This section follows a search through 14 crystals of space group P4/mmm for a formation energy of -1.89 eV/atom, with a tolerance of 0.10 eV/atom, where each candidate was calculated in turn with r2SCAN in the unnamed code.

For each candidate, the volume per atom is already known from previous calculations and is shown below.

```
candidate   volume per atom (Å³)
CoCuSn4                   20.516
ZrHfO4                    10.885
LiLaIn6                   24.980
HfRuPb2O6                 13.276
Zr2TiTaN4                 11.100
SrTi2PbO6                 12.058
Mg3SnTe2S2                24.266
ScAl2GaN4                  9.444
Sc3AlCu2                  17.776
ScAl2InN4                 10.373
Hf2CoCu                   15.964
HfZnBi                    22.836
Sc2PtIr                   17.130
Al5RhWMo                  14.804
```

Earlier results for crystals of space group P4/mmm show that those with a larger volume per atom mostly have a higher formation energy, and this guided the choice of candidates.

For Mg3SnTe2S2, the first candidate, the calculated formation energy is -0.93 eV/atom.

To bring the value down, the search moves to a smaller volume per atom and takes CoCuSn4 (20.516 Å³), which gives 0.06 eV/atom.

The result for CoCuSn4 moved away from the target, against the rule of thumb, so the volume per atom is evidently not all that counts. The search goes on. Since the result lies above the target, the next candidate has a smaller volume per atom. It is ZrHfO4, at 10.885 Å³, and it gives -3.71 eV/atom.

A linear estimate based on the last two results suggests a volume per atom of about 15.534 Å³. The nearest remaining candidate is Hf2CoCu, at 15.964 Å³, with a result of -0.18 eV/atom.

A linear estimate from the two latest results places the target near a volume per atom of 13.504 Å³, so HfRuPb2O6, whose volume per atom of 13.276 Å³ is the closest among those remaining, is next. It gives -1.90 eV/atom.

At -1.90 eV/atom, the result for HfRuPb2O6 meets the target of -1.89 eV/atom, which ends the search after five runs.